Our goal is a formation energy of -0.418 eV/atom, within 0.020 eV/atom, and the candidates are 14 crystals of space group Pmmm that contain silicon. Each is calculated separately with PET-OMAD-S using UPET 0.3.1.

The following table gives the known mean atomic mass of each candidate.

\begin{tabular}{lr}
\hline
candidate & mean atomic mass (u) \\
\hline
HfTaSiGe & 115.0 \\
ZrHfSi2 & 81.5 \\
ZrTiSi2 & 48.8 \\
TiNbSiGe & 60.4 \\
Hf2TaNbSi4 & 92.9 \\
HfWSiGe & 115.8 \\
ZrWSi2 & 82.8 \\
Ti3VSi2Ge2 & 49.5 \\
Ti3NbSi2Ge2 & 54.7 \\
ZrNbSi2 & 60.1 \\
Zr2SiGe & 70.8 \\
Zr2HfMoSi4 & 71.2 \\
HfWSiC & 100.6 \\
Zr2TaVSi4 & 65.8 \\
\hline
\end{tabular}

In earlier results for crystals of space group Pmmm that contain silicon, a higher mean atomic mass has mostly been accompanied by a higher formation energy. We use this trend to decide which of the candidates to examine.

Taking TiNbSiGe first, we obtain -0.449 eV/atom.

Since the value lies below the target, we turn to a crystal with a higher mean atomic mass, namely Zr2TaVSi4 with 65.8 u, and obtain -0.433 eV/atom.

This crystal is therefore the one the search was looking for.